This section follows a search for the pressure that brings the band gap of TiMnO3 (R3c) to 1.49 eV, with a tolerance of 0.01 eV, based on r2SCAN runs in VASP. Runs are available at 0, 2.5, 5 and 7.5 GPa and at no other settings, which means the setting in question can only be one of these.

The search begins at 2.5 GPa, where the result is 1.57 eV. This is too high, and since one run alone does not show which way to go, a second run is made at 7.5 GPa, giving 1.50 eV. This lies within the tolerance, so the search ends here after two runs.